**On the elastic constant C13 of crystals that contain gallium and the choice of a crystal with a set value**

To find which of 10 crystals that contain gallium reaches an elastic constant C13 of 113 GPa to within 3 GPa, candidates were calculated in turn using PBEsol as implemented in VASP. The formation energy of each candidate is known from earlier calculations and is listed in the following table.

```
candidate   structure  formation energy (eV/atom)
AlGa3Ag4O8       R-3m                     −1.5068
GaIn2Sb3        I-4m2                     −0.0739
ScGaIn2O6       P-6m2                     −2.2035
YGa2InO6           R3                     −2.2664
Ga4InN5           I-4                     −0.4827
GaCuSe2         I-42d                     −0.4603
KGaSe2          I-42d                     −0.8984
AlGaAg2O4       P-3m1                     −1.6873
Ga4InSbAs4        R3m                     −0.2200
V2GaC            R-3m                     −0.5257
```

Among crystals that contain gallium, a higher formation energy has in earlier results mostly gone with a lower elastic constant C13, which served as a guide in choosing the next candidate.

The initial candidate, GaCuSe2, has a calculated elastic constant C13 of 58 GPa. The result lies below the target, and the search moves to a lower formation energy. For AlGa3Ag4O8 (−1.5068 eV/atom) the calculation yields 82 GPa. As the value is below the target, ScGaIn2O6 is chosen next for its lower formation energy of −2.2035 eV/atom, and it gives 114 GPa. Its result meets the target of 113 GPa within the tolerance, which identifies it as the crystal sought.